Among 15 crystals of space group Pm-3m, we look for one whose Debye temperature is 362.97 K, allowing 20.00 K. Each candidate's Debye temperature is calculated in turn using r2SCAN in VASP 6.6.1. We begin from the mean nearest-neighbour distances obtained in earlier calculations, shown for each candidate in the table that follows.

\begin{tabular}{lr}
\hline
candidate & mean nearest-neighbour distance (Å) \\
\hline
Ti3SnC & 2.29 \\
Ca3PbO & 2.63 \\
Zr3TiN4 & 2.26 \\
Hf4CN3 & 2.27 \\
Pt4Se3S & 2.60 \\
Sr3BiN & 2.83 \\
Ti3VN4 & 2.11 \\
K3SeF & 2.76 \\
Ca3SnO & 2.61 \\
Sc3TlC & 2.46 \\
NbO & 2.11 \\
Ca3PbF8 & 2.40 \\
ZrV3C4 & 2.16 \\
K3SF & 2.72 \\
CaMg3Se4 & 2.80 \\
\hline
\end{tabular}

Among crystals of space group Pm-3m, a larger mean nearest-neighbour distance has mostly gone together with a lower Debye temperature in earlier results. This trend, which we apply only within crystals of space group Pm-3m, guides our choice. The first candidate is Hf4CN3, whose Debye temperature comes out at 536.48 K. Since the result is above the target, we turn to a crystal with a larger mean nearest-neighbour distance, namely Sc3TlC (2.46 Å). It gives 466.45 K. A linear estimate based on the last two results gives a mean nearest-neighbour distance of about 2.74 Å, and K3SeF, with 2.76 Å, is closest among the remaining candidates. Its result is 273.01 K. A straight line through the last two results puts the target at a mean nearest-neighbour distance of about 2.62 Å. Of the candidates left, Ca3PbO comes nearest with 2.63 Å, and it gives 364.23 K. We have therefore found the crystal in question and can stop here.